At which biaxial strain in its plane does the electron affinity of Ge2Bi3SbTe8 (single layer) reach 3.907 eV, within 0.030 eV? This is determined here through PBEsol calculations in VASP 6.6.1. The runs were restricted to -3, -1.5, 0, +1.5 and +3 %, and no other settings can be evaluated.

Starting at +1.5 %, the value obtained is 4.457 eV.

Since the value is too high and the direction is not yet known, 0 % is tried next. The result is 4.225 eV.

From the last two runs, a linear estimate puts the target at approximately −2.1 %. The nearest setting that can be used is −1.5 %, which gives 3.982 eV.

Moving further in the same direction, the next run is made at −3 %, with the result 3.817 eV.

Between −3 % and −1.5 %, two neighbouring settings, the result passes through the target of 3.907 eV. Neither setting, however, gives a value within the tolerance, so the search finds no match. The nearest value is 3.982 eV, obtained with −1.5 %. Interpolating linearly gives an estimate of about −2.2 % for the target.